## Selecting among point defects in crystals that contain phosphorus by maximum gap near the Fermi level

The aim is to find which of 11 point defects in crystals that contain phosphorus has a maximum gap near the Fermi level of 0.471 eV, to within 0.040 eV. The maximum gap near the Fermi level is calculated with PBEsol in VASP, one candidate at a time.

The table below gives the distance to the site's neighbours of each candidate, taken from earlier calculations.

| candidate | crystal structure | defect | mean distance to neighbours (Å) |
|---|---|---|---|
| ZnSnP2 | I-42d | Sb-doped, cell of 32 atoms | 2.6026 |
| BaMg2P2 | P-3m1 | Cu-doped, cell of 30 atoms | 2.5100 |
| Li4Zn4As3P | P-43m | Cd-doped, cell of 24 atoms | 2.6298 |
| GaIn2P3 | P3m1 | Cd-doped, cell of 36 atoms | 2.5566 |
| Al3Ga2P4N | Cm | Cd-doped, cell of 30 atoms | 2.4743 |
| Al2BAsP2 | I-4m2 | Ge-doped, cell of 30 atoms | 2.4945 |
| Ga3As2P | Imm2 | Sn-doped, cell of 30 atoms | 2.5662 |
| Ga4InP5 | R3m | 8.33% Zn | 2.3530 |
| Al3GaAs2P2 | Cm | Cd-doped, cell of 32 atoms | 2.5336 |
| Al4Ga3As2P5 | R3m | 8.33% Pb | 2.6738 |
| Al3In2AsP4 | Imm2 | Cd-doped, cell of 30 atoms | 2.5438 |

Among point defects in crystals that contain phosphorus, a larger distance to the site's neighbours has mostly gone with a smaller maximum gap near the Fermi level in earlier results, and the choice of candidates is guided by this.

The first candidate is Cu-doped BaMg2P2, with a maximum gap near the Fermi level of 0.884 eV. This is too high, so the next candidate has a larger distance to the site's neighbours: Sb-doped ZnSnP2, with 2.6026 Å. It gives 0.317 eV. On a straight line through the two latest results, the target corresponds to a distance to the site's neighbours of about 2.5774 Å. Among the remaining candidates Sn-doped Ga3As2P is nearest, with 2.5662 Å. Its value is 0.418 eV. A linear estimate based on the last two results puts the required distance to the site's neighbours at about 2.5471 Å. The nearest candidate left is Cd-doped Al3In2AsP4, with 2.5438 Å, and the calculation gives 1.250 eV. Joining the last two results by a straight line gives a distance to the site's neighbours of about 2.5648 Å for the target. Cd-doped GaIn2P3, with 2.5566 Å, is the closest of those remaining and gives 0.455 eV. This crystal matches the target within the tolerance and is the one sought.